### A search among point defects in crystals that contain sulfur for a given defect formation energy

Which of 8 point defects in crystals that contain sulfur has a defect formation energy of 2.3 eV, within 0.1 eV? The defect formation energy is calculated for one candidate at a time, with PBE+D3 in CP2K 2026.2.

Earlier calculations give the outward shift of the neighbours of each candidate. The table lists these values.

| candidate | crystal structure | defect | mean outward shift of neighbours (Å) |
|---|---|---|---|
| Sn4SeS7 | Pm | S vacancy (site 7 of 7), cell of 23 atoms | 0.03 |
| Sn2TeS3 | P3m1 | S vacancy (site 1 of 3), cell of 23 atoms | 0.04 |
| GeSeS | P3m1 | Se-on-S antisite (site 1 of 2), cell of 24 atoms | 0.03 |
| Sn4Se3S5 | Pm | Se-on-Sn antisite (site 3 of 4), cell of 24 atoms | -0.03 |
| Al2SeS | P-6m2 | Al vacancy (next to 1 Al and 3 S), +1.5% biaxial strain in the (0001) plane, cell of 31 atoms | -0.43 |
| Zn3CdSe2S2 | P3m1 | Se vacancy (next to 3 Cd and 1 Zn), cell of 31 atoms | -0.32 |
| Ag3SbS3 | R3c | Sb vacancy, cell of 27 atoms | -0.15 |
| SiSnSe2S2 | Pm | S vacancy (next to 1 Si and 2 Sn), cell of 23 atoms | 0.05 |

Among point defects in crystals that contain sulfur, a larger outward shift of the neighbours mostly goes with a lower defect formation energy. This follows from earlier results and guides the search.

First, the S vacancy in Sn4SeS7 is calculated. The result is 1.5 eV. The value falls short of the target. The Sb vacancy in Ag3SbS3, whose outward shift of the neighbours is smaller at -0.15 Å, is calculated next. It gives 3.0 eV. A linear estimate from the last two results gives an outward shift of the neighbours of about -0.07 Å. The closest remaining candidate is the Se-on-Sn antisite in Sn4Se3S5, at -0.03 Å. It gives 1.6 eV. The search ends without a match. From the results so far and the search rule, the wanted crystal should have an outward shift of the neighbours between -0.15 Å and -0.03 Å. No untried candidate lies in that range. The closest result was that of the Se-on-Sn antisite in Sn4Se3S5, at 1.6 eV.